This section asks one question. What thickness of a film with (001) faces gives Mg2ZnO3 (Immm) a surface energy of 2.64 J/m², within 0.01 J/m²? Runs with SevenNet-0+D3(BJ) in SevenNet settle it. The calculations can be done at 4.5, 9.1, 13.6 and 18.2 Å only.

At 13.6 Å, the first run yields 2.50 J/m².

The value is too low. A single run gives no direction, so we try 18.2 Å. The result is 2.49 J/m².

The direction was wrong. A run at 9.1 Å, on the other side, gives 2.51 J/m².

The last step went the right way but not far enough. So the next run is at 4.5 Å, further on. It gives 2.64 J/m².

This is close enough to the target of 2.64 J/m². The search stops here.